Adjusting the biaxial strain in the (001) plane to obtain the required volume per atom in Cd5Se4S (R3m)

The aim is to find the biaxial strain in the (001) plane at which the volume per atom of Cd5Se4S (R3m) reaches 28.1 Å³, to within 0.1 Å³. This is answered with PBEsol calculations in VASP 6.6.1. The available runs are restricted to 0, +1, +2 and +3 %.

At 0 %, the starting point, the result is 27.5 Å³.

The value so far is too low. Since stretching a crystal usually gives it more volume, the next setting lies on the side this indicates, and +1 % gives 27.8 Å³.

On a linear estimate from the two most recent runs, the target lies near +2.0 %. A run at +2 %, the nearest available setting, gives 28.1 Å³.

The result is within tolerance, which concludes the search.